Calculations with LDA in SIESTA tell us at which share of Se replaced by Te the volume per atom of ZnCdSe2 (R3m) equals 24.9 Å³ within 0.3 Å³. The available runs use 0, 25, 50, 75 and 100 %, and nothing lies in between.

A first run at 100 % returns 30.7 Å³. The search starts at the end of the available range, but the value there is too high. As a result, every remaining candidate lies on one side, and 75 % comes next. It yields 29.2 Å³. The last two runs, joined by a straight line, point to about 3 %. At 0 %, the nearest available setting, we find 25.0 Å³. The search ends here, since the result matches 24.9 Å³ within the tolerance.